## Worked solution: a target transverse speed of sound among crystals of four elements

Problem: which of 15 crystals of four elements has a transverse speed of sound of 2.41 km/s, within 0.20 km/s? I calculate the transverse speed of sound with PET-MAD-S 1.6+D3(BJ) in UPET, one candidate at a time.

Below is the mean atomic mass of every candidate, known before the search.

```
candidate    structure  mean atomic mass (u)
MgCd4Te3Se2        R3m                 101.5
MgZn4Se2S3         R3m                  54.0
AlGaB2N4          Amm2                  21.8
Sc2In2Sb3F3         C2                  74.2
AlBPN             P3m1                  20.7
YSc4AlN6            Pm                  31.6
AlGaIn2S6           R3                  51.9
AlGaAg2S4          I-4                  55.1
Sc3Al4InN8        R-3m                  29.4
Mg2HgTe2Se        Imm2                  97.2
Zn2Cd3Se2S3        R3m                  72.2
Ga5SbAs2P2         R3m                  68.2
HfSi4GeN8        F-43m                  34.0
AlGa3In4Sb8      I-4m2                 104.3
BaZnAsF         P4/nmm                  74.2
```

Earlier results for crystals of four elements show that those with a higher mean atomic mass mostly have a lower transverse speed of sound. I use this to choose the next candidate. For AlGaIn2S6, my first candidate, I obtain 2.74 km/s. To bring the value down I need a higher mean atomic mass, so I calculate AlGaAg2S4 (55.1 u) and find 2.11 km/s. Too low. I move to a lower mean atomic mass and choose MgZn4Se2S3 (54.0 u), which gives 2.59 km/s. The result is within the tolerance, so this is the crystal I wanted.